The question is which of 10 crystals of space group C2/m has a net spin moment per atom of 0.266 μB, within 0.030 μB. The net spin moment per atom is calculated with PBEsol in VASP 6.6.1, one candidate at a time.

For each candidate, the density of states near the Fermi level is known from earlier calculations and appears in the following table.

```
candidate  DOS within 0.2 eV of the Fermi level (states/eV per atom)
InCo2                                                           1.08
Cr2NiS4                                                         0.51
Mg2MnB6                                                         0.34
V3Se4                                                           0.54
CoNi3                                                           1.21
TiFe2BiO6                                                       0.50
Co2CuRu                                                         1.48
Ni5Pt                                                           1.62
FeAu3                                                           0.70
Ca2HfRuO6                                                       0.30
```

Within crystals of space group C2/m, those with a higher density of states near the Fermi level have mostly shown a larger net spin moment per atom in earlier results, and the selection follows this rule.

Calculation starts with Cr2NiS4, whose net spin moment per atom comes out at 0.611 μB. With the result above the target, the search moves to a lower density of states near the Fermi level and takes Ca2HfRuO6 (0.30 states/eV per atom), which gives 0.200 μB. The last two results, taken along a straight line, suggest a density of states near the Fermi level of roughly 0.33 states/eV per atom. Among the candidates left, Mg2MnB6 with 0.34 states/eV per atom is the closest match and gives 0.254 μB. With this result the crystal sought is found, and no further candidates are examined.